# Tuning the lattice parameter c of HfSnTeSe3 (P3m1) by share of Se replaced by Cl

Using PBE+D3(BJ) in VASP 6.6.1, we search for the share of Se replaced by Cl at which HfSnTeSe3 (P3m1) has a lattice parameter c of 12.4953 Å, to within 0.0040 Å. Calculations are available only at 0, 3.7, 8.33 and 16.67 %.

Starting at 3.7 %, we obtain 12.4246 Å. With the value too low and only one point available, the direction is unclear. A second run at 8.33 % gives 12.4367 Å.

The direction was correct but the step too small. The run at 16.67 %, beyond the last one, yields 12.4959 Å. The target of 12.4953 Å is thus met within the tolerance, and the search stops here. Between the runs, interpolation gives about 16.59 % for a value of exactly 12.4953 Å.